**The biaxial strain in the (0001) plane at which ZrHf2Te3Se3 (P3m1) attains a given mean nearest-neighbour distance**

The task is to find the biaxial strain in the (0001) plane that brings the mean nearest-neighbour distance of ZrHf2Te3Se3 (P3m1) to 2.747 Å, within 0.001 Å, with PBE+D3(BJ) calculations in the unnamed plane-wave code. Calculations are available only at -1, -0.5, 0, +0.5 and +1 %.

At -1 %, the first run yields 2.734 Å.
It is known that stretching a crystal usually moves its atoms apart. As the current value is too low, the next run uses -0.5 % and gives 2.737 Å.
A straight line through the last two runs reaches the target at about +1.17 %. The nearest available setting, +1 %, gives 2.747 Å.
This falls within the tolerance, which concludes the search.